Locating a crystal with a chosen Debye temperature among crystals that contain cadmium

Which of 12 crystals that contain cadmium has a Debye temperature of 97.63 K, within 6.00 K? We answer this by calculating one candidate at a time with PET-OMAD-S in UPET 0.3.1. For every candidate, the mean atomic mass is known beforehand. It is given in the following table.

```
candidate                  mean atomic mass (u)
MgZnCdSe3 (P3m1)                             73
Ti2CdPb (Pmmm)                              104
MgCd2Te2S (I-4m2)                            89
TiCdBi2 (R3m)                               145
MgCd2Te3 (I-4m2)                            105
AlCdPS (R3m)                                 51
Cd3HgTe3S (Pm)                              119
CsCdF3 (cubic perovskite)                    60
MgCdSe2 (R3m)                                74
K6ZnCdH10 (I-42m)                            23
ZnCdHgS3 (Imm2)                              79
ZnCdTe2 (P3m1)                              108
```

Previous results for crystals that contain cadmium suggest a rule we can use here: a higher mean atomic mass mostly comes with a lower Debye temperature. We pick candidates accordingly.

1. We start with AlCdPS and obtain a Debye temperature of 331.57 K.
2. The result is above the target. We therefore choose a candidate with a higher mean atomic mass, namely TiCdBi2 (145 u), and obtain 101.42 K.

That meets the target of 97.63 K, so the search stops with this crystal.